# Crystals of two elements: looking for a chosen maximum zone-centre phonon frequency without LO shift

The aim is to find, among 12 crystals of two elements, one whose maximum zone-centre phonon frequency without LO shift is 351 cm⁻¹ to within 20 cm⁻¹. Each candidate is calculated in turn with PET-OMat-S+D3(BJ), using UPET.

Below is the mean nearest-neighbour distance of each candidate, as found in earlier calculations.

\begin{tabular}{lrr}
\hline
candidate & structure & mean nearest-neighbour distance (Å) \\
\hline
BaTe & rock salt & 3.498 \\
Y2O3 & R3m & 2.205 \\
SnF4 & C2/c & 2.106 \\
Ga2O3 & R3m & 1.960 \\
MgI2 & R-3m & 2.911 \\
MoSi2 & P6\_422 & 2.532 \\
Sb2Se3 & Pnma & 2.692 \\
BaBr2 & Pnma & 3.278 \\
GaS & P6\_3/mmc & 2.344 \\
CaH2 & fluorite & 2.320 \\
GaAs & zinc blende & 2.462 \\
MgTe2 & Pa-3 & 2.822 \\
\hline
\end{tabular}

Past results for crystals of two elements point the way: a larger mean nearest-neighbour distance has mostly come with a lower maximum zone-centre phonon frequency without LO shift, and the choice follows from that.

To start, we calculate GaAs and get 264 cm⁻¹. Too low a value calls for a smaller mean nearest-neighbour distance. The candidate CaH2, with 2.320 Å, is calculated next and gives 987 cm⁻¹. Being too high, this points towards a larger mean nearest-neighbour distance. The candidate GaS, with a mean nearest-neighbour distance of 2.344 Å, gives 357 cm⁻¹. With that, the crystal we were after is found, after three runs.